The biaxial strain in the (111) plane is varied until the density of AlCuRu (half-Heusler) lies within 0.01 g/cm³ of 6.83 g/cm³. The density is obtained with RPBE in Quantum ESPRESSO 7.5. Only the settings -3, -1.5, 0, +1.5 and +3 % are available for calculation.

The search starts at +3 %, which gives 6.76 g/cm³. The last result was too low. The relevant physical fact is that stretching a crystal usually lowers its density. Accordingly, +1.5 % was chosen next. This run gave 6.79 g/cm³. From a straight line through the last two results, the target lies at about −0.5 %. The next run is at 0 % and gives 6.83 g/cm³. The deviation from 6.83 g/cm³ is within the tolerance. In total, the search took three runs.